The candidates are 16 crystals of space group P4/nmm. The goal is a density of 3.18 g/cm³, within 0.40 g/cm³. We calculate the density of one candidate after another, with PBE in VASP.

For every candidate, the mean atomic mass is already available:

\begin{tabular}{lr}
\hline
candidate & mean atomic mass (u) \\
\hline
TiTl & 126 \\
WTe & 156 \\
Sr2P & 69 \\
NbSbO & 77 \\
CsAg2 & 116 \\
WMo2 & 125 \\
PtReB & 131 \\
Sn2PbO3 & 82 \\
LaAgSb2 & 123 \\
Mo3Ge2 & 87 \\
HfSiF & 75 \\
TiSi & 38 \\
Si2P & 29 \\
SiSnSeS2 & 58 \\
BaMgPF & 53 \\
InBiO & 113 \\
\hline
\end{tabular}

Earlier results for crystals of space group P4/nmm show that a higher mean atomic mass mostly goes with a higher density. We use this to choose.

The calculation for WMo2 comes first. It gives a density of 13.03 g/cm³. Above the target. The next candidate, Si2P, has a lower mean atomic mass of 29 u. It gives 2.93 g/cm³. So this is the crystal we wanted. It meets 3.18 g/cm³.